For TiMnO3 (R3c), where does the density hit 4.894 g/cm³, to within 0.006 g/cm³, as we vary the biaxial strain in the (0001) plane? We find out with PBEsol in VASP. Keep in mind, though, that runs are possible at -2.25, -1.5, -0.75 and 0 % and nowhere in between.

The first run is at 0 %, and it comes out at 4.819 g/cm³. What we have so far is too low. Physics helps here: stretching a crystal usually lowers its density. Following that, the next setting is −0.75 %, and it gives 4.857 g/cm³. The linear estimate from the last two runs is about −1.48 %. We take −1.5 %, as close as we can get, which gives 4.896 g/cm³. So we have hit the target of 4.894 g/cm³ within the tolerance, and it took three runs in total.